# On the pressure required for a given mean nearest-neighbour distance of BaSe (rock salt)

At which pressure does the mean nearest-neighbour distance of BaSe (rock salt) come to 3.193 Å, within 0.008 Å? Calculations with PET-OMAD-S, carried out in UPET, are used to answer this. Only the settings 0, 2, 4 and 8 GPa are available for the runs.

A first run is made at 2 GPa. It gives 3.229 Å. The result so far is too high, and since pressure usually brings the atoms closer together, the setting 8 GPa is the appropriate next step. It gives 3.123 Å. A linear estimate from the last two results places the target at about 4.0 GPa. The closest setting available, 4 GPa, gives 3.189 Å. This is within the tolerance, and the search ends here.

The table below summarises every run described so far, arranged in the order of execution.

| pressure (GPa) | mean nearest-neighbour distance (Å) |
|---|---|
| 2 | 3.229 |
| 8 | 3.123 |
| 4 | 3.189 |